# Looking through crystals of space group Pm for a given band gap

The goal is a band gap of 2.854 eV, with a tolerance of 0.100 eV, among 16 crystals of space group Pm. We work through them one by one with PBE calculations in SIESTA 5.4.2. Just so it's clear, the relaxation of the structures was done earlier, with PBEsol.

What we already know for every candidate is the mean atomic mass, listed here.

```
candidate      mean atomic mass (u)
Hg2Pb2TeSe3                     148
Co2Pd2Si3Ge                      61
Lu4AlGaIn4N10                    70
Ni3IrSi3Ge                       66
HfSi5N8                          31
HfSi3Ge2N8                       37
NiPdPt2Si4                       83
WSnO5                            55
Si5PbN8                          33
AlGa3As2N2                       52
Ti3MoSi3Ge                       50
HfTi2NiSi4                       56
HfSi4CN8                         30
Na2AsPH8O10                      15
TiSiGeN4                         29
TiCo2IrSi4                       59
```

For crystals of space group Pm, the mean atomic mass and the band gap have mostly moved in opposite directions in earlier results: a higher mean atomic mass, a smaller band gap. That tells us where to look next.

Let's begin with Co2Pd2Si3Ge. Its band gap is 0.000 eV.

The result is below the target, so we pick a crystal with a lower mean atomic mass, namely Na2AsPH8O10 at 15 u, and get 4.375 eV.

A linear estimate from the last two results points to a mean atomic mass of roughly 31 u. So we take HfSi5N8, whose mean atomic mass is 31 u, and get 2.907 eV.

So this crystal is the match, and the search ends after three runs.